The question is which strain along the line at right angles to a shortest lattice vector under uniaxial stress brings the band gap of SnSeS (single layer) to 1.039 eV, within 0.008 eV. Each run uses MS2 in GPAW. Structural relaxation used a different method, PBE. Available settings for runs: 0, +0.75, +1.5 and +2.25 %, and none in between.

The first run, at 0 %, gives 1.148 eV. The first run used the extreme setting and gave a value that is too high, so only settings on one side remain. The next is +0.75 %, which gives 1.104 eV. Going further in the same direction, to +2.25 %, gives 1.022 eV. The target lies between the results at +0.75 % and +2.25 %, so +1.5 % is next. It gives 1.062 eV. The search ends without a match. The target of 1.039 eV falls between the results for +1.5 % and +2.25 %, both outside tolerance. +2.25 % comes closest with 1.022 eV, and linear interpolation puts the target at about +1.93 %.